The aim was to find, among 14 crystals of three elements, one whose volume per atom is 9.15 Å³ to within 0.90 Å³. I used CHGNet 0.3.0 in the chgnet package and calculated one candidate at a time.

The mean atomic mass of each candidate is already known and is listed below.

| candidate | mean atomic mass (u) |
|---|---|
| LaPtSi3 (I4mm) | 83.6 |
| In2SbAs (R3m) | 106.6 |
| HfGeO3 (cubic perovskite) | 59.8 |
| AlHgO2 (R-3m) | 64.9 |
| Mg2As2O7 (C2/m) | 28.2 |
| TiAlN2 (P4/nmm) | 25.7 |
| Cd4Se3S (P-43m) | 89.8 |
| Fe2PbO4 (Ama2) | 54.7 |
| Zn2SeS (P-4m2) | 60.4 |
| HfMoO5 (Pm) | 50.6 |
| CrMoN2 (P6_3/mmc) | 44.0 |
| Al2GaN3 (Cm) | 27.6 |
| K2InTl (F-43m) | 99.3 |
| MnCuSb (half-Heusler) | 80.1 |

Among crystals of three elements, earlier results show that those with a higher mean atomic mass mostly have a larger volume per atom. I used this to guide the choice. The first candidate is Al2GaN3, and its volume per atom comes out as 10.96 Å³. Since the result is too high, the next candidate has a lower mean atomic mass. I chose TiAlN2 (25.7 u), which gives 9.08 Å³. This crystal meets the target of 9.15 Å³, and I ended the search here.